## Finding the biaxial strain in the (001) plane that gives Ni3IrSi2Ge2 (Pm) a chosen volume per atom

The target is a volume per atom of 13.773 Å³ for Ni3IrSi2Ge2 (Pm), with a tolerance of 0.020 Å³. Runs with MACE-MPA-0 in MACE are made at different values of the biaxial strain in the (001) plane until it is met. No settings other than 0, +1, +2 and +3 % can be run.

The initial run is made at 0 % and gives 13.537 Å³.

Because stretching a crystal usually gives it more volume, the search can respond to a value that is too low in a definite way. It continues with +1 %. That run gives 13.652 Å³.

A linear estimate from the last two results points to about +2.1 %. The closest setting that can be used is +2 %. It yields 13.765 Å³.

This meets the target of 13.773 Å³ within the tolerance. Three runs were needed in total.